Finding the biaxial strain in the (0001) plane that gives AlGaIn2O6 (R3) a target band gap

Aim: find the biaxial strain in the (0001) plane at which AlGaIn2O6 (R3) has a band gap of 3.034 eV, within 0.020 eV, using HSE06@PBE in GPAW. The geometries used here were relaxed with PBE beforehand. Calculations can be done at -1.2, 0, +1.2 and +2.4 % and at no other settings.

The first run, at +1.2 %, gives 3.219 eV.
This is above the target. With a single run the direction is unclear, so +2.4 % is tried next: 3.033 eV.
With this result inside the tolerance, the search is complete.
Exactly 3.034 eV would lie at about +2.39 %, interpolated between runs.